The maximum atomic spin moment of MnB (Cmcm) should come to 1.622 μB, within 0.007 μB. Runs with vdW-DF2 in VASP search for the biaxial strain in the (010) plane that gives it. The geometries used here were relaxed with PBEsol beforehand. Runs are possible only at -1.6, -0.8, 0, +0.8 and +1.6 %.

First run at 0 %: 1.551 μB.

The result is too low. To find the direction, a second run is made at +1.6 %, which gives 1.622 μB.

This meets the target of 1.622 μB within tolerance, and no further runs are needed.